The task is set for CdTe (zinc blende). At which thickness of a film with (110) faces does its minimum direct gap come to 1.04 eV, within 0.02 eV? Calculations with PBEsol in the unnamed code are used to answer this. Runs are possible only at 6.9, 11.5, 16.1 and 20.6 Å.

The first run is made at 6.9 Å. It gives 1.51 eV.

Too high a value was returned by the first run. That run had been made at an extreme setting. For this reason the remaining candidates all lie on one side, and 16.1 Å is taken next. The result is 1.14 eV.

The last change helped, but not enough. So the search goes further, to 20.6 Å. There, 1.03 eV is found.

The result is close enough to 1.04 eV, and the search is complete.